We seek, among 8 crystals of space group P2_1, a crystal whose transverse speed of sound is 3.046 km/s to within 0.070 km/s. Each candidate is calculated in turn using PBEsol in the unnamed plane-wave code. Each candidate's mean atomic mass, known in advance, is given below.

| candidate | mean atomic mass (u) |
|---|---|
| NbAlO4 | 31 |
| SiC | 20 |
| SiGe | 50 |
| Mg2SiGeN4 | 26 |
| Mg2SiSnN4 | 31 |
| GeSn | 96 |
| Ru2SiGe | 76 |
| ScNbO4 | 34 |

In earlier results for crystals of space group P2_1, crystals with a higher mean atomic mass mostly have a lower transverse speed of sound. This rule, which applies to crystals of space group P2_1, directs the search. The first run concerns ScNbO4 and gives 4.227 km/s. The result exceeds the target. We therefore choose Ru2SiGe, whose mean atomic mass is higher (76 u), and obtain 3.272 km/s. This result is too high. A crystal with a higher mean atomic mass is tried next. That is GeSn, with a mean atomic mass of 96 u. It gives 2.104 km/s. Result: no crystal found. The target was 3.046 km/s, and by the guiding rule the mean atomic mass of a suitable crystal should lie between 76 u and 96 u. None of the candidates not yet tried has mean atomic mass in this interval. The nearest value obtained was 3.272 km/s, for Ru2SiGe.